The biaxial strain in the (0001) plane is sought at which GaN (wurtzite) has a density of 6.13 g/cm³, within 0.01 g/cm³, using calculations with PBEsol+D3(BJ) in SIESTA. No settings other than -0.5, 0, +0.5 and +1 % were accessible to the calculations.

A first calculation at +0.5 % gives 6.08 g/cm³.

The result is too low, and because stretching a crystal usually lowers its density, the search moves to -0.5 %, where the value is 6.17 g/cm³.

A linear estimate from the last two runs puts the target near -0.06 %. The closest setting available is 0 %, which gives 6.13 g/cm³.

This falls within the tolerance, which concludes the search.